We ask which of 9 crystals that contain chlorine has an effective electron mass of 0.551 mₑ, within 0.030 mₑ, and calculate the effective electron mass one candidate at a time with mBJ in VASP 6.6.1. The structures come from a prior relaxation with PBEsol. From earlier calculations, the band gap of each candidate is known:

| candidate | structure | band gap (eV) |
|---|---|---|
| Na4I3Cl | Pm-3m | 6.1 |
| Cs2InAgCl6 | Fm-3m | 2.3 |
| Cs4IClF2 | P4/m | 5.5 |
| Rb3Ca2Cl7 | I4/mmm | 6.7 |
| YClO | P4/nmm | 6.2 |
| K3Ca2Cl7 | I4/mmm | 6.7 |
| Cu3TeS3Cl | R3m | 1.0 |
| Na3Ca2Cl7 | I4/mmm | 6.4 |
| Cs3Ca2Cl7 | I4/mmm | 6.7 |

Earlier results for crystals that contain chlorine show that those with a larger band gap mostly have a larger effective electron mass. This guides the choice of candidates. For Rb3Ca2Cl7, the first candidate, we obtain an effective electron mass of 1.003 mₑ. Since the value lies above the target, we choose a smaller band gap and calculate Cs4IClF2 (5.5 eV), which gives 0.566 mₑ. This crystal is the one the search looks for, so it ends here.